# A search over the share of Mg replaced by Cd for a target mean nearest-neighbour distance of MgSe (zinc blende)

The aim is to find the share of Mg replaced by Cd at which the mean nearest-neighbour distance of MgSe (zinc blende) equals 2.597 Å to within 0.004 Å. I use PET-MAD-S 1.6 calculations carried out with UPET. For this question I was limited to 0, 25, 50, 75 and 100 %.

I start at 25 % and obtain 2.587 Å.
The value so far falls short of the target. To find the right direction, I make a second run at 75 % and find 2.607 Å.
From a linear estimate based on the last two runs, I expect the target near 50 %. I run the closest available setting, 50 %, and obtain 2.596 Å.
This is close enough to 2.597 Å to meet the tolerance, and I stopped there.